### Working out the pressure needed for a given mean nearest-neighbour distance in AlBN2 (P3m1)

What we set out to find was the pressure that brought the mean nearest-neighbour distance of AlBN2 (P3m1) to 1.6346 Å within 0.0007 Å, using PBEsol calculations in VASP. Only the settings 0, 2, 4 and 8 GPa are admissible for the calculations.

We started at 0 GPa and got 1.6413 Å. At this point the value was too high. We knew that pressure usually brings the atoms closer together, so we moved to 2 GPa, which gave 1.6377 Å. A straight line through the last two runs reached the target at about 3.7 GPa. The nearest setting available was 4 GPa, and it gave 1.6342 Å. This was close enough to 1.6346 Å, so no further runs were needed.